We search 13 crystals that contain lanthanum for a band gap of 3.063 eV, within 0.100 eV, running PBEsol in Quantum ESPRESSO 7.5 on a single candidate at each step.

The mean atomic mass of each candidate is already known and appears in the table below.

```
candidate    structure  mean atomic mass (u)
La2YCu3O6         C2/m                  54.4
LaYSe3            P3m1                  92.9
SrLaCuO4          Cmmm                  50.6
LaY2AlO6            R3                  44.0
Li2La2Ge3         Cmcm                  72.8
LaSb3O8             Cm                  52.7
La2AlFeSe6       Fm-3m                  83.4
LaTaSiGeO8       I-4m2                  45.7
SrLa              R-3m                 113.3
La2CuAgSe4        Pma2                  95.6
La2HS2F          P-6m2                  60.3
La3In4BiO12         Pm                  63.8
La2HfNiO6       P4/mmm                  61.1
```

The choice follows a trend in earlier results for crystals that contain lanthanum: where the mean atomic mass is higher, the band gap is mostly smaller. The search begins with La2HfNiO6. Its band gap comes out at 0.000 eV. Since the value is too low, the next choice is LaY2AlO6, with a lower mean atomic mass of 44.0 u. The calculation returns 4.312 eV. A straight line through the last two results puts the target at a mean atomic mass of about 49.0 u. Of the remaining candidates, SrLaCuO4 comes nearest (50.6 u) and gives 0.000 eV. The last two results suggest, by a linear estimate, a mean atomic mass of about 45.9 u, so the next candidate is LaTaSiGeO8 (45.7 u). Its result is 3.101 eV. This crystal matches the target of 3.063 eV, so no further candidate is needed.